## Screening point defects in crystals that contain bismuth for a target substitution energy

Which of 13 point defects in crystals that contain bismuth has a substitution energy of 5.1 eV, within 0.2 eV? We calculate the substitution energy with PBE in the unnamed plane-wave code, one candidate at a time. From earlier calculations we already know the distance to the site's neighbours of every candidate, as the following table shows.

```
candidate   crystal structure                                                               defect  mean distance to neighbours (Å)
Li2MgBi                P4/mmm                                           Pb-doped, cell of 32 atoms                           3.1098
ScBiO3                    R3c                                           Mn-doped, cell of 30 atoms                           2.0820
NaTi2BiO6                C2/m                                            N-doped, cell of 30 atoms                           2.0006
AlInBiAs                  R3m                                           Ge-doped, cell of 28 atoms                           2.6103
La4BiSb                  I4mm                                           Si-doped, cell of 30 atoms                           3.2769
NaBi                   P4/mmm                                           Ti-doped, cell of 32 atoms                           3.3203
Ti4Bi2O11                C2/m                                           Pb-doped, cell of 34 atoms                           2.4535
BiPO5                      Cc                                           Ge-doped, cell of 42 atoms                           2.3256
KBiTe2                   R-3m  P-doped, −0.8% biaxial strain in the (0001) plane, cell of 28 atoms                           3.1740
LuScPt2Bi2                R3m                                           Au-doped, cell of 24 atoms                           2.9306
La4BiSb3                Pm-3m                                           Sn-doped, cell of 32 atoms                           3.2773
Ca3TiBi2C               P-6m2                                           Ge-doped, cell of 28 atoms                           3.4569
LaBiI2O2                    –                                    As-doped, sheet, cell of 24 atoms                           2.3519
```

For point defects in crystals that contain bismuth, earlier results suggest that the substitution energy is mostly lower where the distance to the site's neighbours is larger. We use this as a guide.

The first candidate is Pb-doped Li2MgBi, and its substitution energy comes out as 0.7 eV.

The result is too low. Going to a smaller distance to the site's neighbours leads us to N-doped NaTi2BiO6 (distance to the site's neighbours 2.0006 Å), with a result of 5.0 eV.

With this result inside the tolerance, the search stops here, after two runs.